# Finding a wanted density among crystals that contain sulfur

Which of 11 crystals that contain sulfur has a density of 2.1 g/cm³, within 0.1 g/cm³? Each candidate is calculated in turn. The calculations use MACE-MPA-0+D3(BJ) in MACE. Each candidate's mean atomic mass is given in the following table.

```
candidate      structure  mean atomic mass (u)
WMo3S8              Imm2                    61
MgS          zinc blende                    28
GeSn3Se3S5            Pm                    69
Mo3Se2S4              Cm                    64
Sb2TeSeS             R3m                    96
WS2             P6_3/mmc                    83
LiNbS3               R3c                    39
Ga2In2Se3S          P3m1                    80
BeCd2HgS4           Pmm2                    70
ZnBe3Te2SeS           Cm                    57
In2SeS              P2/m                    85
```

Among crystals that contain sulfur, a higher mean atomic mass mostly goes with a higher density. Earlier results show this. The choice of candidate follows from it.

The opening candidate is LiNbS3, with a result of 3.5 g/cm³. Too high. The next pick is MgS, whose mean atomic mass is lower, at 28 u. The result is 2.1 g/cm³. This is the crystal sought. The search is complete.